Matching a desired band gap within crystals that contain chlorine

Which of 12 crystals that contain chlorine has a band gap of 3.008 eV, within 0.100 eV? To answer this, the band gap is calculated candidate by candidate at the LDA level using Quantum ESPRESSO.

Earlier calculations provide the formation energy for every candidate, as summarised in the following table.

| candidate | structure | formation energy (eV/atom) |
|---|---|---|
| Ba2ClF3 | Pn-3m | −3.5723 |
| NaICl2 | R-3m | −1.0990 |
| CaMgCl4 | P4/mmm | −2.2032 |
| ZrPCl | P-4m2 | −1.0142 |
| Cr2Cu6BrClO8 | P4mm | −1.1470 |
| LiICl2 | R-3m | −0.9839 |
| Ba2AsCl | R-3m | −1.7985 |
| LiAlPCl | R3m | −0.3353 |
| Cs2TeCl6 | Fm-3m | −1.5343 |
| Cr2Au6BrClO8 | P4mm | −0.6594 |
| K5SeCl3 | P-62m | −1.5546 |
| Rb4CaCd3Cl12 | Im-3m | −1.8237 |

Among crystals that contain chlorine, previous calculations show that a higher formation energy generally accompanies a smaller band gap. The selection is informed by this correlation.

For the first candidate, LiICl2, the calculated band gap is 1.365 eV. The result is below the target, so Ba2AsCl, with a lower formation energy of −1.7985 eV/atom, is calculated next and gives 0.798 eV. Ba2AsCl does not follow the expected trend, as its result lies further from the target. Evidently the formation energy is not decisive on its own, and further candidates are calculated. Since the result lies below the target, the next candidate should have a lower formation energy. The choice is CaMgCl4 (−2.2032 eV/atom), giving 3.044 eV. This crystal therefore meets the criterion of 3.008 eV, and the search concludes after three runs.